**CsI (CsCl type): finding the volume per atom that gives the wanted pressure**

Here the goal is a pressure of 3.3 GPa for CsI (CsCl type), within 0.1 GPa, and the setting to vary is volume per atom. All runs use BLYP in VASP. Settings other than 44.762, 45.714, 46.666 and 47.619 Å³ could not be run, so only those values are covered.

The first run, at 47.619 Å³, gives 2.0 GPa. Here the physics helps: a smaller volume means a higher pressure. With the current value too low, the search moves to 45.714 Å³, giving 2.8 GPa. A straight line through the last two runs reaches the target at about 44.52 Å³. The nearest available setting is 44.762 Å³, which gives 3.3 GPa. That is within tolerance of the target, so the search stops here.

The full list of runs, kept in the order they were carried out, is below.

```
volume per atom (Å³)  pressure (GPa)
47.619                           2.0
45.714                           2.8
44.762                           3.3
```